This entry follows a search among 11 crystals that contain hafnium for a density of 5.5 g/cm³, to within 0.2 g/cm³. Each candidate was calculated in turn with SevenNet-l3i5 in SevenNet 0.13.0.

The candidates are listed below together with their mean atomic mass, which was already available.

| candidate | mean atomic mass (u) |
|---|---|
| HfZn4SnO8 (P2/m) | 49.1 |
| ZrHfTi2N4 (I4/mmm) | 52.7 |
| SrHfO3 (cubic perovskite) | 62.8 |
| ZrHf3N2 (Cc) | 109.1 |
| Ca2ZrHfO6 (I4/m) | 44.6 |
| HfO2 (Pca2_1) | 70.2 |
| Zr2HfNbSe8 (Pmm2) | 90.5 |
| ScHf3Al12 (P4mm) | 56.5 |
| HfSnPb2O6 (P4mm) | 80.8 |
| BaCaZrHfO6 (Pmmm) | 54.3 |
| HfTi3Si8 (C222) | 45.6 |

Within crystals that contain hafnium, the mean atomic mass and the density have mostly risen together in earlier results: a higher mean atomic mass, a higher density. That helps decide where to look.

A first calculation for BaCaZrHfO6 yields a density of 6.2 g/cm³. Too high, so we looked for a lower mean atomic mass. The choice is HfZn4SnO8, whose mean atomic mass is 49.1 u, and the result is 6.7 g/cm³. Contrary to the rule of thumb, HfZn4SnO8 took the value further from the target. The mean atomic mass is evidently not the only factor, so the search carries on. Since the value is too high, the next candidate should have a lower mean atomic mass. That is Ca2ZrHfO6, at 44.6 u, and it yields 5.5 g/cm³. The search is finished: this is the crystal that was sought, found after three runs.